## Adjustment of pressure to reach the required transverse speed of sound of Rh (fcc)

This memo records a search for the pressure at which Rh (fcc) has a transverse speed of sound of 3.795 km/s, within 0.010 km/s, using PBEsol in Quantum ESPRESSO 7.5. Only the settings 0, 5, 10, 15 and 20 GPa can be run.

At 0 GPa, the first result is 3.724 km/s. The extreme setting used first gave a value below the target, so the search continues on one side only, with 10 GPa. The result is 3.869 km/s. The last two runs, joined by a straight line, give an estimate of about 4.9 GPa. The next run is at 5 GPa, the nearest setting available, and gives 3.799 km/s. This satisfies the tolerance, so no further runs are needed. Total: three runs.